At which strain along [001] under uniaxial stress does the uniaxial stress of Ta2NbW2C5 (C2/m) come to −3.403 GPa, within 0.600 GPa? Calculations with r2SCAN, run in VASP 6.6.1, are used to settle this. Runs are possible only at the following settings: -1.5, -0.75, +0.75 and +1.5 %.

At +1.5 %, the starting point, the result is 6.270 GPa. The value obtained so far is too high. Because more stretching needs more tensile stress, the search moves to −0.75 %, which gives −3.229 GPa. Since the result falls inside the tolerance, the search is complete after two runs.